Target: volume per atom of CaF2 (fluorite) equal to 13.137 Å³ ± 0.010 Å³, varying the share of Ca replaced by Cd. Method: PET-OMAD-S, run in UPET 0.3.1. Only the settings 0, 25, 50, 75 and 100 % can be computed.

Run 1: at 50 %, result 13.172 Å³. The value exceeds the target, and the direction of the dependence is not yet known. A second run at 100 % gives 13.052 Å³. From the last two runs a linear estimate gives about 65 %, so the next run is at 75 %, the nearest setting to it. It returns 13.115 Å³. None of the available settings gives a result within the tolerance of the target value. The results for 50 % and 75 %, which are neighbours, enclose 13.137 Å³. The closer one belongs to 75 % and amounts to 13.115 Å³. Linear interpolation places the target at about 65 %.